Here we search for the strain along [010] under uniaxial stress at which the minimum direct gap of Cs2Tl2Br3Cl3 (Fmm2) equals 2.860 eV to within 0.007 eV, using r2SCAN0 in VASP 6.6.1. All calculations start from structures relaxed with r2SCAN. We can only run the calculation at -1.6, -0.8, 0, +0.8 and +1.6 %.

The starting point is -0.8 %, with a result of 2.818 eV. The value is too low. With a single run we cannot yet tell the direction, so the next run is at +0.8 %, which gives 2.883 eV.

The linear estimate from the last two runs is about +0.23 %. The nearest setting we can use is 0 %, and it gives 2.855 eV. That is inside the tolerance for a target of 2.860 eV, so we stop after three runs.